At which pressure does the mean nearest-neighbour distance of KBiO2 (R-3m) reach 2.442 Å, to within 0.005 Å? Calculations with PET-MAD-S 1.6 in UPET 0.3.1 are used to find out. The choice of settings is limited to 0, 5, 10 and 15 GPa, and no further values can be calculated.

A first calculation at 0 GPa yields 2.515 Å. The value so far is too high. Since pressure usually brings the atoms closer together, the next setting to try is 10 GPa, which gives 2.441 Å. That is close enough to the target to count, and the search ends here.